**Selecting from crystals of four elements by band gap**

Using VASP with r2SCAN+rVV10, candidates from 13 crystals of four elements are calculated one by one until one has a band gap of 3.039 eV within 0.100 eV. Before the calculations, each structure was relaxed with r2SCAN.

Each candidate's mean atomic mass is known in advance and listed below.

| candidate | mean atomic mass (u) |
|---|---|
| AlGa2In2P5 (R3m) | 55 |
| GaCuHg2S4 (I-4) | 83 |
| Li2ZnSnS4 (I-4) | 41 |
| Ti3CoPd2Ge3 (Amm2) | 70 |
| SrLaCuO4 (Cmmm) | 51 |
| TiTaCo5Ru (Pmm2) | 78 |
| Ta2WMoP4 (Pmm2) | 96 |
| Zr2HfTiO8 (Cm) | 45 |
| ZrHfTiO6 (P3m1) | 46 |
| Sr2ZrTiO6 (I4/m) | 41 |
| SrCaNb2O6 (I-42m) | 41 |
| ScAl2Ag3O6 (C2/m) | 43 |
| YRe2GeC (Cmcm) | 109 |

Earlier results for crystals of four elements show that those with a higher mean atomic mass mostly have a smaller band gap. This guides the choice.

First up: ScAl2Ag3O6, with a band gap of 1.963 eV. Since the result falls short of the target, Sr2ZrTiO6 follows, with a lower mean atomic mass of 41 u, and yields 3.064 eV. The search ends here, after two runs: this crystal meets the target, 3.039 eV.